# Tuning IrO2 (single layer) to a set film height through the biaxial strain in its plane

For IrO2 (single layer), the biaxial strain in its plane is changed until the film height comes to 1.827 Å, within 0.004 Å. Method: MACE-MPA-0. Program: MACE. Runs are available only at 0, +0.5, +1 and +2 %.

Run 1 at +2 % gives 1.743 Å. Since the first value was too low and came from an end setting, the search can only move one way. It moves to +1 %, which gives 1.784 Å. The last two runs, joined by a straight line, point to about −0.05 %. The closest available setting is 0 %, which gives 1.826 Å. This meets the target of 1.827 Å. No further runs.